Finding the strain along [110] under uniaxial stress that gives GaInSb2 (P4/mmm) a set volume per atom

The task is to set the strain along [110] under uniaxial stress so that the volume per atom of GaInSb2 (P4/mmm) is 25.85 Å³, give or take 0.03 Å³. We use PBEsol calculations in VASP. Only the following settings are possible for the runs: 0, +1, +2 and +3 %.

At 0 %, the first run gives 25.48 Å³.
The value so far is too low. We know that stretching a crystal usually gives it more volume. So the next run used +1 %. It gave 25.63 Å³.
Fitting a straight line to the last two runs, we expect the target at about +2.5 %. We run at +2 %, as close as we can get. The result is 25.78 Å³.
The last step went the right way, but not far enough. So we go further, to +3 %. This gives 25.94 Å³.
Between +2 % and +3 % there is no other setting. The target of 25.85 Å³ lies between their results, but neither is within the tolerance. The closest is +2 %, with 25.78 Å³. A linear estimate gives about +2.4 %.